### Finding the pressure at which KTlTeCl6 (P4_2/mmc) reaches a target band gap

At which pressure does the band gap of KTlTeCl6 (P4_2/mmc) come to 1.83 eV, within 0.01 eV? This was determined from LDA calculations in Quantum ESPRESSO 7.5. Only the settings 0, 1.5, 3 and 4.5 GPa are accessible in the present set of runs.

We started at 0 GPa, which gives 2.12 eV. 3 GPa was tried next, because the first run, made at the end of the range of settings, gave a value that was too high and left candidates on one side only. It gave 1.92 eV. From a straight line through the two most recent points, the target lies at roughly 4.3 GPa. At 4.5 GPa, the closest setting available, we obtain 1.83 eV. This lies within the tolerance, and the search for 1.83 eV ended after three runs.

A full record of the runs, kept in the order of execution, is given in the table below.

```
pressure (GPa)  band gap (eV)
0                        2.12
3                        1.92
4.5                      1.83
```